# Matching a target volume per atom within crystals of space group Fm-3m

The question is which of 11 crystals of space group Fm-3m reaches a volume per atom of 49.1 Å³, within 1.0 Å³. Each candidate is calculated in turn, with PBE+D3(BJ) in Quantum ESPRESSO. Known mean atomic mass of the candidates:

| candidate | mean atomic mass (u) |
|---|---|
| Cs2TeCl6 | 67 |
| K3Bi | 82 |
| Na3Sb | 48 |
| Li3Bi | 57 |
| Ba3Sb | 133 |
| LuAl2BiO6 | 53 |
| KNaZn2F6 | 31 |
| Cs3Bi | 152 |
| Rb3Bi | 116 |
| Rb3Sb | 95 |
| Cs2TeBr6 | 97 |

Earlier data on crystals of space group Fm-3m: mean atomic mass and volume per atom mostly rise together. So a higher mean atomic mass points to a larger volume per atom. This guides the selection.

Run 1 is for Ba3Sb. It gives 39.2 Å³.

This is too low. The next choice is Cs3Bi, whose mean atomic mass is higher, at 152 u. It gives 49.7 Å³.

It matches 49.1 Å³ within the tolerance. The search ends with this crystal.